**The share of N replaced by P at which TaNb3N4 (Pmm2) reaches a target lattice parameter c**

The question was at which share of N replaced by P the lattice parameter c of TaNb3N4 (Pmm2) comes to 5.606 Å, within 0.030 Å. We answered it with r2SCAN calculations in VASP 6.6.1. The accessible settings are restricted to 0, 25, 75 and 100 %.

At 100 %, the first calculation gave 5.764 Å. The search began at an extreme setting. That run gave a value above the target. All remaining candidates therefore lie on one side. The next run, at 25 %, gives 5.299 Å.

From the last two runs, a linear estimate puts the target at about 75 %. The run at the nearest setting, 75 %, yielded 5.624 Å. This meets the tolerance. In total, the search required three runs.